Calculations with PBE in GPAW 26.7.0 were used to determine at which pressure the lattice parameter c of K2AlAuI6 (P4/mmm) comes to 11.498 Å, within 0.040 Å. Runs are available at 0, 2, 4 and 6 GPa and at no other settings, which means the setting in question can only be one of these.

The first run, at 0 GPa, gives 11.905 Å. It is known that pressure usually shortens the lattice parameters. With the current value too high, this pointed the search toward 4 GPa, and the run there gave 11.238 Å.

A straight line through the last two runs reaches the target at about 2.4 GPa, so the nearest available setting, 2 GPa, is taken next and gives 11.485 Å. That is close enough to 11.498 Å to fall within the tolerance, and no further runs were needed.